## Strain along [111] under uniaxial stress as a control on the uniaxial stress of AlSb (zinc blende)

Using PBEsol in ABINIT 10.8.3, we look for the strain along [111] under uniaxial stress that brings the uniaxial stress of AlSb (zinc blende) to −0.511 GPa, within 0.090 GPa. We treat the settings as a discrete list: -1, -0.5, +0.5 and +1 %. A run at any value outside this list is not possible.

We begin at +1 %, which gives 0.909 GPa.

The last value is too high, and more stretching needs more tensile stress. So we step to −0.5 %, where the calculation returns −0.457 GPa.

That value lies close enough to the target, −0.511 GPa, and we stop after two runs.